**Finding a crystal with a given formation energy among crystals of four elements**

Among 12 crystals of four elements, we look for a formation energy of -0.377 eV/atom with a tolerance of 0.090 eV/atom. The formation energy of each candidate is calculated with PBE in Quantum ESPRESSO, one at a time. The table below lists the mean nearest-neighbour distance for each candidate. These values come from earlier calculations.

```
candidate   structure  mean nearest-neighbour distance (Å)
SrHfSb2Te2       P4mm                                 3.09
MnFeNi3Pt3       P4mm                                 2.58
Ta2Nb4C3N3         Pm                                 2.24
MgVPI          P4/mmm                                 2.76
La2VMnO6        Fm-3m                                 2.10
Ba2TiPbO6      P4/mmm                                 2.21
Y2Sc2GaN5      I4/mmm                                 2.17
LaVSO2         P4/mmm                                 2.22
Li2MgNb2O7     I4/mmm                                 2.03
ZrHf2MoSi4       Pmmm                                 2.66
Ta2Nb3CN4        P3m1                                 2.23
Sc8AlBN10        R-3m                                 2.18
```

Earlier results for crystals of four elements show that those with a larger mean nearest-neighbour distance mostly have a higher formation energy. This rule guides the choice of the next candidate. Starting with LaVSO2, we obtain -2.179 eV/atom. This is too low, so the next candidate should have a larger mean nearest-neighbour distance. We take ZrHf2MoSi4, whose mean nearest-neighbour distance is 2.66 Å. It gives -0.350 eV/atom. This crystal meets the target of -0.377 eV/atom within the tolerance. The search ends here, after two runs.